Goal: a strain normal to the plane of -0.64 % ± 0.10 % for Si7Ge9 (Pm), by varying the biaxial strain in the (100) plane. Calculations: PBEsol, GPAW 26.7.0. Runs can be made at -2.4, -1.2, +1.2 and +2.4 % only.

The run at +2.4 % comes out at -1.22 %. Value too low. Since a crystal that is stretched in a plane usually gets thinner across it, next: -1.2 %, giving 0.63 %. The last two runs, joined by a straight line, point to about +1.3 %. At +1.2 %, the closest available, the result is -0.58 %. The result is close enough to -0.64 %, so the search is complete after three runs.